Target: a minimum direct gap of 2.59 eV for MoO3 (single layer), within 0.03 eV. The biaxial strain in its plane is varied. Runs use WC in SIESTA 5.4.2. Runs are available only at -2, -1, 0, +1 and +2 %.

Starting at +1 % gives 2.46 eV. This is below the target. To find the direction, a second run is made at -1 %. It gives 2.14 eV. The last two runs, joined by a straight line, point to about +1.8 %. The closest available setting is +2 %, which gives 2.61 eV. This is within the tolerance. The search ends.